At what strain along [11-20] under uniaxial stress does the uniaxial stress of Ti3V2CN4 (R-3m) come to -12.22 GPa, within 1.00 GPa? To answer this, we ran calculations with LDA in VASP at a sequence of settings. Only the settings -2.4, -1.2, +1.2 and +2.4 % were available for runs, and no values between them have been computed.

At +2.4 %, the first calculation returned 11.48 GPa.

Since more stretching needs more tensile stress, and the value found so far was too high, the search shifted to -1.2 %, where the result was -6.06 GPa.

Drawing a straight line through the two most recent results puts the target near -2.5 %. We therefore chose -2.4 %, which is as close as the settings allow, and found -12.29 GPa.

The result matches the target of -12.22 GPa within the tolerance, and with three runs made the search was finished.